Here we're looking for the pressure that gives MgZnSe2 (R-3m) a lattice parameter c of 18.6158 Å, within 0.0060 Å. The calculations are done with PET-MAD-S 1.6 in UPET 0.3.1. Keep in mind that the choices are 0, 0.5, 1 and 1.5 GPa. We can't do a run at any other setting.

We start at 0 GPa and get 18.7453 Å. So far the result is too high. The physics helps here: pressure usually shortens the lattice parameters. Following that, we pick 1 GPa, which comes out at 18.6602 Å.

A straight line through the last two runs hits the target at about 1.52 GPa. The nearest setting we can use is 1.5 GPa, which gives 18.6194 Å. That lands inside the tolerance around the target of 18.6158 Å, so we stop.